Which of 9 crystals of space group I4/mcm that contain oxygen has a volume per atom of 10.675 Å³, within 0.100 Å³? The volume per atom is calculated for one candidate at a time with PET-OMat-S in UPET 0.3.1.

The following table gives the known mean atomic mass of each candidate.

```
candidate  mean atomic mass (u)
ScGaO3                    32.54
SrSnO3                    50.87
SrHfO3                    62.82
MnCdO3                    43.07
SrMnO3                    38.11
BaZrO3                    55.31
CaMnO3                    28.60
SrNbO3                    45.70
ScInO3                    41.55
```

The choice is guided by a trend seen in earlier results for crystals of space group I4/mcm that contain oxygen. In these, the volume per atom is mostly larger where the mean atomic mass is higher.

The search starts with SrMnO3. The result is 11.665 Å³. The value lies above the target. A lower mean atomic mass is called for, and ScGaO3, at 32.54 u, gives 10.663 Å³. With this result the target is met within the tolerance. This crystal is the answer, and the search took two runs.